Calculations with PET-MAD-S 1.6 in UPET are used to find out at which pressure the lattice parameter a of TaMoC2 (R-3m) equals 3.1025 Å, within 0.0020 Å. Only the following settings are available for runs: 0, 3, 6 and 9 GPa.

The run at 0 GPa comes first and gives 3.1343 Å.

Because pressure usually shortens the lattice parameters, a result that is too high points toward 3 GPa. Running at 3 GPa, we obtain 3.1237 Å.

A straight line through the last two runs reaches the target at about 9.0 GPa. The nearest available setting is 9 GPa, which gives 3.1035 Å.

This is within the tolerance, so 9 GPa is our answer, with a value of 3.1035 Å after three runs.